For SiO2 (P2_12_12_1), the question is which biaxial strain in the (100) plane gives a strain normal to the plane of 0.150 %, within 0.040 %. Calculations with PBE, run in Quantum ESPRESSO 7.5, are used to answer it. For this question, results exist at -1.5, -0.75, +0.75 and +1.5 % only.

We begin at −0.75 %, where the calculation gives −0.262 %. This is too low, and with only one run it is not yet clear which way to go. A second run is therefore made at +0.75 %, giving 0.154 %. This meets the target within the tolerance, and the search stops after two runs.